**Tuning the shortest interatomic distance of NbP (I4_1md) by isotropic strain**

I want the isotropic strain at which the shortest interatomic distance of NbP (I4_1md) reaches 2.616 Å, within 0.007 Å. I calculate it with PBE in the unnamed code. The available settings are -2.67, -1.96, 0, +0.63, +0.67, +1.83 and +3.1 %, and nothing in between.

Starting point 0 %. Result: 2.542 Å. So far the result is too low. I know that stretching the lattice lengthens the bonds. That points to +0.63 %, and there I got 2.557 Å.

Drawing a straight line through the last two results, I expect the target at about +3.108 %. At +3.1 %, the nearest setting, the result is 2.618 Å. That is within the tolerance, so I stop here.